At what pressure does the density of ThAu2 (P6/mmm) come to 15.494 g/cm³, within 0.040 g/cm³? To answer this, we carried out r2SCAN+SOC calculations with the unnamed plane-wave code. The setting can take only the values 0, 1.5, 3, 4.5 and 6 GPa, and no other values were available for the calculations.

At 0 GPa, the first calculation yields 15.303 g/cm³.

At this point the value is too low. It is known that pressure raises the density. Following this, we chose 1.5 GPa, which gives 15.503 g/cm³.

The result falls within the tolerance, which completes the search after two runs.